# Finding the biaxial strain in the (001) plane at which YFe2Si2 (I4/mmm) reaches the wanted mean nearest-neighbour distance

We look for the biaxial strain in the (001) plane at which YFe2Si2 (I4/mmm) has a mean nearest-neighbour distance of 2.420 Å, within 0.001 Å. All runs use PBEsol in GPAW 26.7.0. The available settings are limited to -1, 0, +1 and +2 %.

The first result, at 0 %, is 2.411 Å.

The value so far is too low. Since stretching a crystal usually moves its atoms apart, the next run used +1 %, which gave 2.420 Å. This is close enough to the target, and the search ends after two runs.